The task is to find, among 9 crystals of space group P3m1 that contain nitrogen, one whose density is 4.83 g/cm³ within 0.10 g/cm³. Calculations use PBE in VASP, one crystal at a time.

Each candidate's mean atomic mass is known beforehand, as listed below.

```
candidate   mean atomic mass (u)
Zr2CN                      52.12
Ga8P3N5                    45.05
YAlBN3                     28.12
In3P2N                     70.07
Al3Ga2InN6                 34.94
AlBN2                      16.45
Al3Ga2BN6                  26.27
ZrPbAsN                    96.84
Y3Sc2AlN6                  38.97
```

Guide for crystals of space group P3m1 that contain nitrogen, from earlier results: a higher mean atomic mass mostly comes with a higher density.

The first candidate is YAlBN3. Its density comes out at 4.09 g/cm³. Too low. Next comes Ga8P3N5, with a higher mean atomic mass of 45.05 u, giving 5.03 g/cm³. A straight line through the last two results puts the target at a mean atomic mass of about 41.45 u. Of those left, Y3Sc2AlN6 comes nearest (38.97 u) and gives 5.13 g/cm³. This runs against the rule of thumb: Y3Sc2AlN6 lands further from the target. Mean atomic mass is not the only factor. Result above target. Next candidate Al3Ga2InN6, whose mean atomic mass of 34.94 u is lower. It gives 4.89 g/cm³. This is the crystal the search was for, and no further candidate is checked.